Finding the pressure that gives TaSiSnC (P3m1) a wanted mean nearest-neighbour distance

We want the mean nearest-neighbour distance of TaSiSnC (P3m1) to be 2.1261 Å, within 0.0030 Å, and vary the pressure to get there. The calculations use PBEsol in VASP 6.6.1. The calculations are limited to 0, 5, 10, 15 and 20 GPa, and no other settings are possible.

Starting at 20 GPa, the value comes out as 2.1152 Å. So far the result is too low. From physics we know that pressure usually brings the atoms closer together. Following that, the next run is at 15 GPa, which gives 2.1274 Å.

That is close enough to the target 2.1261 Å, and the search ends after two runs. Exactly 2.1261 Å would correspond to about 15.53 GPa, interpolated between the runs.